Finding a crystal with a wanted elastic constant C12 among crystals of space group P6_3/mmc that contain sulfur

Using PBEsol in the unnamed code, I calculated the elastic constant C12 for one candidate at a time, to find which of 11 crystals of space group P6_3/mmc that contain sulfur reaches 80.0 GPa within 3.0 GPa.

Earlier calculations provide the mean nearest-neighbour distance for all of the candidates, which I list here.

| candidate | mean nearest-neighbour distance (Å) |
|---|---|
| Ga2CS | 2.271 |
| ScInS2 | 2.694 |
| NaLiS2 | 2.465 |
| Hf2SN2 | 2.238 |
| BaNbS3 | 2.658 |
| BaTaS3 | 2.654 |
| InTlS2 | 2.765 |
| TlBiS2 | 2.903 |
| ScTlS2 | 2.714 |
| GaInS3 | 2.445 |
| AlAuS2 | 2.312 |

Among crystals of space group P6_3/mmc that contain sulfur, a larger mean nearest-neighbour distance has mostly gone together with a lower elastic constant C12 in earlier results, and this guided the search.

The search began with ScInS2, which gave 29.1 GPa.

To bring the value up, the next crystal needed a smaller mean nearest-neighbour distance. I took GaInS3, with 2.445 Å, and the result was 81.7 GPa.

This crystal is therefore the one sought, found after two runs.